Which pressure brings GeSb2Se4 (I-4m2) to the target mean nearest-neighbour distance?

This part looks for the pressure that gives GeSb2Se4 (I-4m2) a mean nearest-neighbour distance of 2.7543 Å, within 0.0010 Å. All runs use LDA in VASP 6.6.1. Calculations are only available at the following settings: 0, 0.5, 1 and 1.5 GPa.

The starting point is 0 GPa, with a result of 2.7715 Å. The value so far is too high. Since pressure usually brings the atoms closer together, the next setting to try is 1 GPa, which gave 2.7549 Å. This meets the target of 2.7543 Å within the tolerance, so no further runs are needed.